**Dependence of the density of AlN (rock salt) on share of Al replaced by Ga**

The question is at which share of Al replaced by Ga the density of AlN (rock salt) reaches 4.225 g/cm³, within 0.200 g/cm³. Calculations with PBEsol in Quantum ESPRESSO 7.5 answer it. Calculations are available only at 0, 25, 50, 75 and 100 %, so the answer must be chosen from these settings.

Starting at 75 % gives 6.630 g/cm³.
The result lies above the target, but one run cannot tell which way the setting should move. A run at 50 % gives 5.825 g/cm³.
From a linear estimate based on the last two runs, the target should lie near 0 %. The run at 0 %, the nearest available setting, gives 4.103 g/cm³.
The result is within the tolerance, which ends the search after three runs.